The question is which of 10 crystals that contain niobium has a band gap of 3.04 eV, within 0.20 eV. The band gap is calculated for one candidate at a time with HSE06 in VASP 6.6.1. Relaxation of the crystal structures had been done beforehand with r2SCAN.

Each candidate's mean atomic mass, known beforehand, appears in the table below.

| candidate | mean atomic mass (u) |
|---|---|
| Nb2O5 (C2/m) | 38.0 |
| ScNbPb2O6 (P4/mmm) | 64.8 |
| Sr2NbGaO6 (Fm-3m) | 43.4 |
| TaNb3P4 (C2) | 72.9 |
| Nb4CN3 (Cmmm) | 53.2 |
| TaNbN2 (P4/mmm) | 75.5 |
| YNbO4 (P2/c) | 41.0 |
| NbAlO4 (P2/c) | 30.6 |
| TaNbRh6 (P4/mmm) | 111.4 |
| NbAs2 (C2/m) | 80.9 |

Among crystals that contain niobium, a higher mean atomic mass has mostly gone with a smaller band gap in earlier results. The choice of candidates follows this trend.

First in line is TaNbN2, whose band gap is 0.00 eV. With the result too low, YNbO4 is chosen for its lower mean atomic mass of 41.0 u. It yields 4.91 eV. Linear estimation from the last two results suggests a mean atomic mass of about 54.1 u. With 53.2 u, Nb4CN3 is the nearest candidate left. It yields 0.00 eV. Drawing a straight line through the two latest results gives a mean atomic mass of about 45.6 u. Among the remaining crystals, Sr2NbGaO6 (43.4 u) is nearest, with a result of 4.86 eV. After four runs, the screen ends without a match. Going by the results so far and the rule that guided the search, the wanted crystal should have a mean atomic mass between 43.4 u and 53.2 u, yet none of the untried candidates falls in that range. The closest result was that of Sr2NbGaO6, with 4.86 eV.